This section asks what strain along [1-100] under uniaxial stress brings the minimum direct gap of Si3Ge3N8 (R-3m) to 1.511 eV. A tolerance of 0.010 eV applies, and the calculations use PBEsol in GPAW. Calculations are available only at 0, +1.2, +2.4 and +3.6 %.

At +3.6 %, the first calculation gives 1.419 eV. The first run used an extreme setting, and its value was too low. Only settings on one side therefore remain. The next run uses +1.2 %. It gives 1.588 eV. A linear estimate from the last two results points to about +2.3 %. The closest setting that can be used is +2.4 %. It yields 1.507 eV. This meets the target of 1.511 eV within the tolerance. Three runs were needed in total.